This part of the data set records a search for the biaxial strain in the (0001) plane that brings the minimum direct gap of MoTe2 (P6_3/mmc) to 1.07 eV, to within 0.01 eV, using calculations with LDA in FLEUR. The geometries come from an earlier relaxation with rev-vdW-DF2 and were kept as they were for the present calculations. Runs can be carried out at -1.5, -0.75, 0, +0.75 and +1.5 % and at no other settings.

Starting at +0.75 %, the value obtained is 0.96 eV. Because the value falls short of the target and the right direction cannot be told from a single run, a second run is placed at +1.5 %, with the result 0.91 eV. A straight line through the last two runs reaches the target at about -0.90 %. The nearest available setting is -0.75 %, and the run there gives 1.08 eV. With this the search was complete, since the result is within the tolerance.

Each run mentioned in this section appears in the table below, arranged in the order of execution.

| strain (%) | minimum direct gap (eV) |
|---|---|
| 0.75 | 0.96 |
| 1.5 | 0.91 |
| -0.75 | 1.08 |